This section determines the pressure that brings the extinction coefficient at 193 nm of PbS (Cmcm) to 2.076 within 0.010. The calculations use rev-vdW-DF2 in VASP. Our calculations admit no settings other than 0, 2, 4, 6 and 8 GPa.

We begin at 0 GPa and obtain 1.915. An extreme setting starts the search, and its result falls short of the target. This leaves candidates on one side only. Among them, 4 GPa comes next and gives 2.075. The result is close enough to the target of 2.076, so no further run is needed.